# NiCu2Ag3Sn2 (Pm): the biaxial strain in the (001) plane needed for a target mean nearest-neighbour distance

Target: a mean nearest-neighbour distance of 2.7460 Å, within 0.0005 Å, for NiCu2Ag3Sn2 (Pm). Setting varied: biaxial strain in the (001) plane. Method: PBE in VASP 6.6.1. Only the settings -2.25, -1.5, -0.75 and 0 % can be computed.

Run one, at -2.25 %: 2.7428 Å. So far the result is too low. Because stretching a crystal usually moves its atoms apart, the search moves to -1.5 %. The result there is 2.7458 Å. The value falls within the tolerance, and no further runs are needed.